Goal: an elastic constant C44 of 104 GPa, within 6 GPa, among 11 crystals of space group R-3m that contain oxygen. Method: MACE-MPA-0 in MACE, applied to one candidate after another.

Earlier calculations give the formation energy of each candidate. The table lists these values.

<table>
<tr><th>candidate</th><th>formation energy (eV/atom)</th></tr>
<tr><td>LaCdPO</td><td>-1.884</td></tr>
<tr><td>Y4Hf3SnO14</td><td>-3.476</td></tr>
<tr><td>Sc4CuAg3O8</td><td>-2.418</td></tr>
<tr><td>HfNbO4</td><td>-3.045</td></tr>
<tr><td>HfTaO4</td><td>-3.106</td></tr>
<tr><td>MgPtO2</td><td>-1.615</td></tr>
<tr><td>InAuO2</td><td>-1.113</td></tr>
<tr><td>Na3AgO2</td><td>-0.946</td></tr>
<tr><td>LaMgPO</td><td>-2.111</td></tr>
<tr><td>Mg2ScAl3O8</td><td>-3.165</td></tr>
<tr><td>ScSb5O12</td><td>-1.741</td></tr>
</table>

For crystals of space group R-3m that contain oxygen, formation energy and elastic constant C44 tend to move in opposite directions. A higher formation energy mostly means a lower elastic constant C44. This trend steers the search.

The first candidate is InAuO2. Its elastic constant C44 comes out as 28 GPa.

Below the target, so we move to a lower formation energy. Sc4CuAg3O8 (-2.418 eV/atom) yields 11 GPa.

Sc4CuAg3O8 did not behave as the rule of thumb predicts. Its result is further from the target. The formation energy is only part of the picture. We are below the target. We pick a crystal with a lower formation energy. That is Mg2ScAl3O8, with -3.165 eV/atom, and it gives 76 GPa.

The last result is too low. So the next candidate has a lower formation energy: Y4Hf3SnO14, at -3.476 eV/atom. It gives 103 GPa.

The target was 104 GPa. This crystal meets it, so the search stops here.